# Target transverse speed of sound across crystals of space group R-3m that contain tellurium

This search looks for a transverse speed of sound of 2.22 km/s, within 0.02 km/s, among 9 crystals of space group R-3m that contain tellurium, calculating one candidate at a time with LDA in CP2K 2026.2. The mean atomic mass is already known for every candidate:

| candidate | mean atomic mass (u) |
|---|---|
| CsLaTe2 | 131.75 |
| Pb2TeS | 143.51 |
| GeBi2Te2Se2 | 129.10 |
| KScTe2 | 84.81 |
| GeSb2Te2Se2 | 104.18 |
| SnSb2Te2Se2 | 110.77 |
| Sn2TeS | 99.27 |
| Ge2TeS | 76.23 |
| ZnGeTe2 | 98.30 |

Among crystals of space group R-3m that contain tellurium, earlier results link a higher mean atomic mass to a lower transverse speed of sound in most cases. The search uses this.

The search starts with Ge2TeS, which gives 2.95 km/s. This is too high, so the next candidate has a higher mean atomic mass: SnSb2Te2Se2, at 110.77 u. It gives 1.85 km/s. A linear estimate gives a mean atomic mass of about 99.15 u for the target. Among those left, Sn2TeS with 99.27 u is closest, and its value is 2.35 km/s. The last two results, joined by a straight line, place the target at a mean atomic mass of about 102.26 u. GeSb2Te2Se2, at 104.18 u, is nearest and gives 2.22 km/s. That matches the target of 2.22 km/s, so this is the crystal sought. The search ends after four runs.